# The mean nearest-neighbour distance across crystals that contain nickel and how to locate a target value

Here we search 14 crystals that contain nickel for a mean nearest-neighbour distance of 2.703 Å within 0.020 Å. We run PET-OMat-S calculations in UPET, one candidate after the other.

The table below lists the mean atomic mass of each candidate, which is already known.

| candidate | mean atomic mass (u) |
|---|---|
| Al6Ni2Ru (P-3m1) | 42.26 |
| Co2NiPt (Cmmm) | 92.91 |
| Ni2HgSi (P4/mmm) | 86.52 |
| HfNiIr2Si4 (Pm) | 91.75 |
| Fe2NiPt (P2/m) | 91.37 |
| Zr2InCdNi (Cmmm) | 93.67 |
| Al3NiCuIr (P4mm) | 65.90 |
| AlNiCuAg (F-43m) | 64.27 |
| CoNi12PdPt2 (Fmm2) | 78.74 |
| BaNi3O4 (Cmmm) | 47.18 |
| NiCu3 (Cu3Au type) | 62.33 |
| MnFeNiPd (Pmmm) | 68.97 |
| NiCu7 (C2/m) | 62.94 |
| Li3Fe3NiO8 (R-3m) | 25.00 |

Earlier results for crystals that contain nickel suggest a trend: a higher mean atomic mass usually comes with a larger mean nearest-neighbour distance. The choice of candidates follows this trend.

Our first calculation is for NiCu7, with a result of 2.533 Å.

We fell short, so next comes CoNi12PdPt2, whose mean atomic mass of 78.74 u is higher. Its result is 2.495 Å.

Here the rule of thumb fails: CoNi12PdPt2 takes us further from the target. The mean atomic mass alone does not decide the result, but we continue. To bring the result up, we pick a crystal with a higher mean atomic mass, namely Zr2InCdNi at 93.67 u. The calculation gives 2.690 Å.

This crystal meets the target of 2.703 Å within the tolerance, so it is the one we were looking for. The search took three runs.